Calculations with SevenNet-l3i5 in SevenNet were run one candidate at a time to find which of 13 crystals of space group Pm-3m had a maximum zone-centre phonon frequency without LO shift of 305.04 cm⁻¹, within 10.00 cm⁻¹. We started from the bulk modulus of the candidates, which earlier calculations had already provided, as given below.

| candidate | bulk modulus (GPa) |
|---|---|
| Nb4CN3 | 290 |
| La3GaO | 61 |
| LaHo3N4 | 151 |
| Ta3AlC | 246 |
| CoNi3Cu8 | 126 |
| ZrHf3N4 | 258 |
| YB6 | 175 |
| MgSc3O | 101 |
| Ta4CN3 | 345 |
| NdNi3C | 135 |
| La3ScO | 62 |
| Zr3InN4 | 240 |
| V4CN3 | 317 |

The choice of the next candidate followed earlier results for crystals of space group Pm-3m, in which a higher bulk modulus was mostly accompanied by a higher maximum zone-centre phonon frequency without LO shift.

The search began with Nb4CN3. Its maximum zone-centre phonon frequency without LO shift was calculated as 498.95 cm⁻¹. Because the last result was too high, Zr3InN4, with a lower bulk modulus of 240 GPa, was calculated next and gave 412.24 cm⁻¹. A linear estimate based on the last two results gave a bulk modulus of about 178 GPa. YB6, with 175 GPa, came nearest of the candidates left and gave 1359.80 cm⁻¹. YB6 did not follow the rule of thumb, and its result ended further from the target. The bulk modulus therefore did not fully decide the outcome, and we carried on. With the result too high, we chose La3GaO, whose bulk modulus of 61 GPa was lower. Its calculation gave 283.02 cm⁻¹. A linear estimate from the last two results placed the target near a bulk modulus of 63 GPa. The closest remaining candidate was La3ScO (62 GPa), which gave 256.94 cm⁻¹. Against expectation from the rule of thumb, the value for La3ScO moved away from the target, so other factors besides bulk modulus played a part. The search was continued. Because the last result was too low, MgSc3O, with a higher bulk modulus of 101 GPa, was calculated next and gave 302.94 cm⁻¹. This was the crystal we had been looking for, and the search ended there.